# Finding among crystals of four elements a crystal with a given band gap

The target is a band gap of 0.5 eV, within 0.1 eV, and the candidates are 11 crystals of four elements. Calculations with r2SCAN in GPAW are run for one candidate after another.

The following table gives the formation energy of the candidates, as obtained in earlier calculations.

```
candidate     structure  formation energy (eV/atom)
Mg4SiSnO8          P3m1                     −2.6237
Y2ScInN4           P4mm                     −1.4702
TaWMoSi6           Fmm2                     −0.3655
Cd2Pb3Te2Se3       C2/m                     −0.5533
Al3GaTe3Se         Immm                     −0.2860
TiIr3Ru3Mo         P4mm                     −0.3469
GaIn3Cd2S8           C2                     −0.7796
ZrTiSn2S8          C2/m                     −1.0328
TiTaNbN3           P3m1                     −1.3533
Lu2MgTiO6        P4/mmm                     −3.1247
NaZr2BiO6          P4mm                     −2.7705
```

In earlier results for crystals of four elements, the band gap mostly falls as the formation energy rises, so that a higher formation energy goes with a smaller band gap. The candidates are chosen accordingly.

1. For the first candidate, Al3GaTe3Se, the calculation gives 0.0 eV.
2. Because the value is too low, the search turns to GaIn3Cd2S8, which has a lower formation energy (−0.7796 eV/atom). The calculation gives 1.4 eV.
3. By a straight line through the two latest results, the target lies near a formation energy of −0.4623 eV/atom. So next is Cd2Pb3Te2Se3, at −0.5533 eV/atom: 0.5 eV.

That meets the target of 0.5 eV within the tolerance, and the search stops after three runs.